The search covers 13 crystals that contain carbon. Target: a density of 5.4 g/cm³, within 0.4 g/cm³. Each candidate is calculated in turn, with PBE in CP2K.

The mean atomic mass of all candidates is already at hand:

```
candidate         mean atomic mass (u)
Si3Pb2C5 (R3m)                   55.87
Si5Ge3C4 (P3m1)                  33.86
HfTaCN (R3m)                     96.36
Zr2Hf3C5 (R-3m)                  77.80
TiC (P6_3mc)                     29.94
Ta2Cr2CN3 (C2/m)                 64.99
HfTiAsC (P4/mmm)                 78.32
Hf4CN3 (C2/m)                    96.00
TaSiC2 (P3m1)                    58.26
TiVC2 (P-6m2)                    30.71
NbC (Cmcm)                       52.46
HfTa2C3 (C2/m)                   96.07
ZrHfCN (P3m1)                    73.93
```

Earlier results for crystals that contain carbon show a trend. Those with a higher mean atomic mass mostly have a higher density. This guides the choice.

Candidate one is HfTaCN. Result: 14.1 g/cm³. The result is too high. Next is TiVC2, with a lower mean atomic mass (30.71 u). It gives 5.3 g/cm³. This is the crystal that was looked for. The search took two runs.